# Searching among crystals that contain molybdenum for a prescribed formation energy

The question here is which of 16 crystals that contain molybdenum has a formation energy of −1.63 eV/atom, within 0.09 eV/atom. The formation energy is calculated with PBEsol in the unnamed code, for one candidate at a time. For guidance we have the mean atomic mass of each candidate, which is known in advance and given in the following table.

```
candidate          mean atomic mass (u)
WMo (P4/nmm)                        140
Hf2VMo2N5 (R3m)                      67
Al5Mo3 (P4/mmm)                      53
HfMoO5 (C2/m)                        51
Ta3MoC4 (Pmmm)                       86
ZrHfWMo3 (R3m)                      124
W5Mo3 (P4/mmm)                      151
CsLiMoSe4 (F-43m)                    79
V2MoO8 (Cmm2)                        30
RuMoN2 (P3m1)                        56
Mo2GeC (P6_3/mmc)                    69
TiCo6Mo (P-6m2)                      62
W5Mo2 (Fmmm)                        159
TaWMo2 (F-43m)                      139
MoSnO5 (Pmc2_1)                      42
Ni2Mo (Immm)                         71
```

Earlier results for crystals that contain molybdenum show that those with a higher mean atomic mass mostly have a higher formation energy as well, and this guides the choice among the candidates.

A first calculation, for CsLiMoSe4, gives −0.56 eV/atom.

Being too high, this points towards a lower mean atomic mass. The candidate V2MoO8, with a mean atomic mass of 30 u, gives −2.17 eV/atom.

Joining the last two results by a straight line suggests a mean atomic mass of about 46 u for the target. Among the crystals not yet calculated, MoSnO5, with 42 u, lies nearest, and its result is −1.62 eV/atom.

This is the crystal that was sought, and the search ends here.